**Picking a candidate from films with (11-20) faces with a given electron affinity**

Out of 13 films with (11-20) faces, the goal is one with an electron affinity of 2.276 eV, within 0.100 eV. Candidates are calculated one after another with r2SCAN+D3(BJ)-ATM in the unnamed code. From earlier calculations we already know the band gap of each candidate:

```
candidate         crystal structure    film  band gap (eV)
Sc6TeO12(11-20)                 R-3   9.2 Å            3.8
KBrO3(11-20)                    R3m  11.8 Å            4.5
Ca2NCl(11-20)                  R-3m   5.4 Å            0.9
AlInSbAs(11-20)                P3m1  10.9 Å            1.3
BP(11-20)                      R-3m   6.4 Å            0.6
ZnAlPS(11-20)                   R3m  17.2 Å            2.2
CsCd4P3(11-20)                 R-3m  10.9 Å            0.4
KCaCO3F(11-20)                P-6m2   7.7 Å            4.6
RbSbF6(11-20)                   R-3   3.9 Å            6.7
Ga2BSbAs2(11-20)               P3m1   5.8 Å            0.2
AlGaCu2O4(11-20)              P-3m1   4.4 Å            1.1
LaAlO3(11-20)                  R-3c  10.7 Å            4.3
Si2GeSnC2(11-20)               P3m1   3.5 Å            0.8
```

Among films with (11-20) faces, a larger band gap has mostly gone together with a smaller electron affinity in earlier results, and we can use that to pick candidates.

The first candidate is AlInSbAs(11-20), and its electron affinity comes out at 3.947 eV.

Too high. A larger band gap should help, so LaAlO3(11-20) is next, with a band gap of 4.3 eV, and it gives 2.198 eV.

So this crystal is the one, found after two runs.